The workflow varies the pressure for GeSiC2 (P-6m2). It stops when the calculated minimum direct gap is within 0.010 eV of 1.491 eV. All runs use rev-vdW-DF2 in VASP 6.6.1. Runs are possible only at the following settings: 0, 2, 4, 6 and 8 GPa.

Run one uses 0 GPa. It yields 1.579 eV. The first run used the setting at one end of the range, and its value is too high. Only settings on one side of it remain. The next run uses 2 GPa. It gives 1.486 eV. This value lies within the tolerance. The search is complete after two runs.